### Maximum atomic spin moment as a selection criterion for films with (110) faces that contain platinum

Which of 11 films with (110) faces that contain platinum has a maximum atomic spin moment of 3.12 μB, within 0.10 μB? The maximum atomic spin moment is calculated for one candidate at a time with r2SCAN in the unnamed code. Before these calculations, the structures were relaxed with PBEsol. Values of the density of states near the Fermi level from earlier calculations are given for each candidate in the table below.

```
candidate           crystal structure                    film  DOS within 0.2 eV of the Fermi level (states/eV per atom)
Zn4CoNiPt2(110)                     –  9 Å, Co at the surface                                                      0.320
MnCoNiPt(110)                       –  8 Å, Mn at the surface                                                      0.660
CoNiPtRu(110)                    P4mm                   5.6 Å                                                      1.148
MnFeCo2Ni2Pt2(110)                  –  8 Å, Fe at the surface                                                      0.724
MnCo2Ni2Pt2W(110)                   –   8 Å, W at the surface                                                      0.716
MnFeNiPt(110)                    P4mm                   5.7 Å                                                      0.615
CoCuPt2(110)                     Pmmm                   8.6 Å                                                      0.681
FeCo2Pt(110)                     Pmmm                   8.4 Å                                                      0.806
MnCo2Ni2CuPt2(110)                  –  8 Å, Cu at the surface                                                      0.723
Ni5Pd3Pt2(110)                      –  9 Å, Pt at the surface                                                      1.135
Ni6PdPt(110)                        –  8 Å, Pt at the surface                                                      1.015
```

Within films with (110) faces that contain platinum, earlier work shows that a smaller maximum atomic spin moment is mostly found together with a higher density of states near the Fermi level, and candidates are chosen accordingly.

1. For MnFeCo2Ni2Pt2(110), the first candidate, the maximum atomic spin moment comes out at 3.57 μB.
2. With the result above the target, FeCo2Pt(110) follows, having a density of states near the Fermi level of 0.806 states/eV per atom, which is higher. Its result is 3.12 μB.

The result falls within the tolerance of the target, so this is the crystal being sought.